At which pressure does the elastic constant C13 of NaAlSi (P4/nmm) come to 30.11 GPa, within 0.90 GPa? The question is addressed by calculations with PET-OMAD-S, carried out in UPET. Calculations are available only at 0, 2, 4 and 6 GPa, so the question can be answered only for these settings.

A first calculation is made at 0 GPa and gives 19.06 GPa. Because the opening run at the extreme end of the range already produced a value below the target, the search could move in one direction only. At 2 GPa the result was 24.24 GPa. A straight line through the last two runs reaches the target at about 4.3 GPa. The nearest available setting is 4 GPa, which gives 29.64 GPa. The result is close enough to the target value of 30.11 GPa, so the search ends after three runs.